# Screening films that contain potassium by ionisation energy

I looked for one of 9 films that contain potassium with an ionisation energy of 6.17 eV within 0.10 eV, calculating the candidates one by one with PBE+D3(BJ) in VASP 6.6.1. The crystal structures themselves come from an earlier relaxation with PBEsol.

From earlier calculations, the band gap of each candidate is as follows:

| candidate | crystal structure | film | band gap (eV) |
|---|---|---|---|
| KHS(110) | P2_1/m | 9.5 Å | 3.237 |
| KF(110) | rock salt | 9.4 Å | 4.654 |
| KClO4(001) | Pnma | 7.3 Å | 5.644 |
| CsKBr2(11-20) | P-3m1 | 9.4 Å | 4.058 |
| KAgSiO3(001) | C2/c | 10.0 Å | 2.173 |
| KCl(001) | rock salt | 15.6 Å | 5.072 |
| KNaLi2Te2(110) | Pmma | 4.6 Å | 2.088 |
| K2Be2AsP(11-20) | P-6m2 | 7.6 Å | 1.564 |
| KC(100) | Immm | 4.7 Å | 2.711 |

Past results for films that contain potassium show the band gap and ionisation energy rising together for the most part, with a larger band gap generally meaning a higher ionisation energy. That shaped the order of the search.

The search began with KAgSiO3(001), giving 3.90 eV. Too low, so I moved to a crystal with a larger band gap, namely KF(110) (4.654 eV), which gave 5.59 eV. Fitting a straight line to the last two results gives a band gap of 5.505 eV or so for the target. Among the rest, KClO4(001) is closest at 5.644 eV, and its value came to 7.52 eV. A linear estimate from the last two points suggests a band gap of roughly 4.952 eV. The closest remaining candidate is KCl(001) at 5.072 eV, which gave 6.22 eV. This crystal fits the target, so no further candidates needed checking.